Search over pressure for a target band gap of AlF3 (R-3c)

The aim was to find the pressure at which the band gap of AlF3 (R-3c) reached 7.80 eV, within 0.04 eV. This was answered with WC calculations in SIESTA. The structures used here came from an earlier relaxation with PBE. Runs were possible only at the following settings: 0, 2, 4, 6 and 8 GPa.

The first run, at 0 GPa, gave 7.47 eV. After the first run at an extreme setting gave a value that was too low, the search was limited to settings on one side. The result for 4 GPa was 7.93 eV. A straight line through the last two runs reached the target at about 2.9 GPa. The nearest setting available, 2 GPa, gave 7.72 eV. No setting met the tolerance. The target of 7.80 eV lay between the results for the neighbouring settings 2 GPa and 4 GPa, but neither was close enough. The closer of the two was 2 GPa, with 7.72 eV. A straight line between the two results reached the target at about 2.8 GPa.